Choosing the biaxial strain in the (0001) plane that gives SiO2 (P3_221) a wanted minimum direct gap

The question here is at which biaxial strain in the (0001) plane the minimum direct gap of SiO2 (P3_221) reaches 6.444 eV, within 0.006 eV, and we answer it with PBE calculations in CP2K. We're limited here, because the only settings available for a run are -2, -1, 0, +1 and +2 %.

Beginning at -1 %, the result is 6.500 eV.

That is too high, and from a single run we can't tell which way to move, so the second run goes at +1 %. It gives 6.446 eV. That result is within the tolerance, and the search ends.